The question is at which biaxial strain in the (001) plane the strain normal to the plane of Sr3Ti2O7 (I4/mmm) reaches 1.392 %, within 0.100 %. We answer it with PET-OMAD-S calculations in UPET. Runs exist for -2, -1, +1 and +2 %. Those are the only settings we can pick from.

We start at +1 % and get -0.642 %.

The current value is too low. It is known that a crystal that is stretched in a plane usually gets thinner across it. Following that, the next setting is -1 %, with a result of 0.689 %.

A straight line through the last two results hits the target at roughly -2.1 %. The nearest setting to that is -2 %, which gives 1.404 %.

This is close enough to the target of 1.392 %, and we can stop.